We next determine the pressure that gives CO2 (Cmce) an effective hole mass of 2.30 mₑ, within 0.03 mₑ, through a series of HISS calculations in the unnamed code. The crystal structures had been relaxed with HSE06+D3 before these calculations. Runs are available at 0, 0.5, 1 and 2 GPa and at no other settings.

A first run at 0 GPa returns 2.88 mₑ.
Because the first run was already at a limit of the range and came out too high, the remaining choices all fall on one side. 0.5 GPa was next in line and produced 2.66 mₑ.
A straight line through the last two runs reaches the target at about 1.32 GPa. The nearest available setting is 1 GPa, which gives 2.50 mₑ.
The linear estimate based on the last two runs is about 1.62 GPa. Running at 2 GPa, the nearest setting on offer, gives 2.30 mₑ.
This meets the target of 2.30 mₑ within the tolerance, which concludes the search.

All of the runs described above are summarised in the following table, in chronological order.

| pressure (GPa) | hole mass (mₑ) |
|---|---|
| 0 | 2.88 |
| 0.5 | 2.66 |
| 1 | 2.50 |
| 2 | 2.30 |